### Finding a target band gap among crystals that contain gallium

To find a crystal with a band gap of 0.7 eV, within 0.1 eV, candidates from a set of 9 crystals that contain gallium are calculated one by one. The calculations use PBE in VASP 6.6.1. Listed below is the formation energy for each candidate, known from calculations carried out earlier.

```
candidate,structure,formation energy (eV/atom)
Ga8SbAsP6,Cm,-0.35
GaCu2Ag3Pd2,Pmmm,-0.15
LiMg6GaO8,P4/mmm,-2.51
LaGaPd2Sb,P4/nmm,-0.90
Sc2AlGaO6,R-3,-2.88
Al5GaP6,Pmm2,-0.59
Al3GaSbAs2P,Amm2,-0.37
Ga3AsN2,I-4m2,-0.16
MgZn4GaOs2,R-3m,0.20
```

Within crystals that contain gallium, previous results show an opposite trend between the two properties: as the formation energy increases, the band gap mostly decreases. The next candidate is chosen with this in mind.

The search starts with Ga8SbAsP6, whose band gap turns out to be 0.4 eV.

To bring the result up, the search picks a crystal with a lower formation energy: Al5GaP6 (-0.59 eV/atom). It gives 1.6 eV.

Drawing a straight line through the last two points gives a formation energy of roughly -0.41 eV/atom for the target, and the nearest remaining candidate, Al3GaSbAs2P (-0.37 eV/atom), yields 0.7 eV.

This crystal fits the search, and no further candidates are needed.